Which share of Nb replaced by Zr gives Ta3Nb3Sn2 (Pmm2) a volume per atom of 19.2 Å³, within 0.1 Å³? Runs with PBEsol in Quantum ESPRESSO settle it. Runs can be done only at 0, 33.3, 66.7 and 100 %.

A first calculation at 33.3 % yields 18.7 Å³.

That is too low, and one run does not show which way to go, so a second run follows at 66.7 %: 19.2 Å³. The result is close enough to 19.2 Å³, and the search ends here.